At which biaxial strain in the (0001) plane does the density of WMoN2 (P3m1) come to 12.68 g/cm³, within 0.02 g/cm³? This is answered with PET-OMat-S in UPET 0.3.1. The available runs are limited to -0.75, 0, +0.75 and +1.5 %.

At 0 %, the first run gives 12.55 g/cm³. The next run uses −0.75 % and gives 12.67 g/cm³. This choice follows from the last result, which was too low, and from the fact that stretching a crystal usually lowers its density. This meets the target of 12.68 g/cm³ within the tolerance. The search is complete.